Which share of Mo replaced by Ta gives Mo (bcc) a density of 13.95 g/cm³, allowing 0.30 g/cm³? The answer comes from calculations with PBEsol, run in VASP. Runs can only be done at 0, 25, 50, 75 and 100 %. Nothing in between is available.

We start at 75 % and obtain 15.62 g/cm³. This is too high, and a single run does not show which way to go. A second run at 50 % gives 14.07 g/cm³. This meets the tolerance, which ends the search after two runs.